Which pressure brings the maximum zone-centre phonon frequency without LO shift of BN (zinc blende) to 1110.7 cm⁻¹? We accept anything within 3.0 cm⁻¹. To find out, we run PBEsol in Quantum ESPRESSO. Nothing between the listed points is computed. The available settings are 0, 5, 10 and 20 GPa.

First try: 0 GPa. That gives 1046.7 cm⁻¹. At the extreme setting used first, the computed value is too low. The remaining settings lie on a single side, and 10 GPa is taken next. It gives 1079.2 cm⁻¹. Draw a straight line through the last two runs. It hits the target at about 19.7 GPa. The nearest setting we can use is 20 GPa, and it gives 1109.7 cm⁻¹. That meets the target. At 20 GPa the value is 1109.7 cm⁻¹. It took three runs.